## Finding the biaxial strain in the (001) plane that gives Nd2CuO4 (I4/mmm) the wanted strain normal to the plane

Problem: at which biaxial strain in the (001) plane does the strain normal to the plane of Nd2CuO4 (I4/mmm) reach −0.44 %, to within 0.09 %? We answer this with PBEsol calculations in the unnamed code. Keep in mind that calculations are available only at -1.5, -0.75, +0.75 and +1.5 %, so the answer has to be one of these settings.

At −1.5 %, the first calculation yields 0.96 %.
So far the result is too high. Recall that a crystal that is stretched in a plane usually gets thinner across it. Following that, we try +0.75 % next and obtain −0.44 %.
That is within the tolerance, which ends the search after two runs.